Goal: one of 14 crystals of three elements with a Young's modulus of 282 GPa, within 20 GPa. Candidates are calculated singly with PBEsol in the unnamed plane-wave code.

The volume per atom of each candidate is known from earlier calculations and is listed below.

| candidate | volume per atom (Å³) |
|---|---|
| GaIn4N5 (R-3m) | 11.9 |
| HfV3C4 (Pm-3m) | 9.7 |
| AlNiRh (P3m1) | 12.6 |
| Li3Ag5O4 (C2/m) | 14.3 |
| TaW3C4 (Pm-3m) | 10.4 |
| GaIn5As6 (P31m) | 27.2 |
| In2SeS2 (Cc) | 26.4 |
| Sc6As2S (C2/m) | 19.7 |
| BaCa2F6 (P-3m1) | 15.2 |
| ZnFeCo2 (Heusler) | 11.0 |
| Cu2AgRu (P3m1) | 13.3 |
| BaReF6 (R-3m) | 14.7 |
| NbAl10W (P312) | 15.6 |
| MnCo5Ni2 (I4/mmm) | 10.5 |

Earlier results for crystals of three elements show that those with a larger volume per atom mostly have a smaller value of Young's modulus. I use this to choose the next candidate.

The first candidate is Cu2AgRu, with a Young's modulus of 159 GPa. Since this falls short, the next candidate should have a smaller volume per atom. I choose HfV3C4, at 9.7 Å³, and get 496 GPa. The straight line through the last two results crosses the target at a volume per atom near 12.0 Å³. The nearest candidate still open is GaIn4N5, with 11.9 Å³, and its result is 226 GPa. A linear estimate from the last two results gives a volume per atom of roughly 11.4 Å³. The closest remaining candidate is ZnFeCo2 (11.0 Å³), which yields 222 GPa. With ZnFeCo2 the result went the wrong way, which shows that the volume per atom is not the only factor. I carry on. Since the result is too low, TaW3C4 is chosen next for its smaller volume per atom of 10.4 Å³, and it gives 446 GPa. Too high, so I move to a larger volume per atom and pick MnCo5Ni2 (10.5 Å³). The result is 289 GPa. With this crystal the search is complete after six runs.